For Sc2TiAgN4 (P-6m2), the mean nearest-neighbour distance is to be brought to 2.038 Å, within 0.001 Å, by varying the biaxial strain in the (0001) plane. Calculations with PET-OMAD-S in UPET 0.3.1 supply the values. No setting other than -1.5, -1, -0.5 and 0 % is available for a run.

The first run, at 0 %, gives 2.044 Å. The current result is too high, and stretching a crystal usually moves its atoms apart. This points to -1 % as the next setting. The run there gives 2.033 Å.

A linear estimate from the last two results puts the target near -0.55 %. The closest setting available, -0.5 %, gives 2.038 Å. The result of 2.038 Å at -0.5 % lies within the tolerance. The search ends after three runs.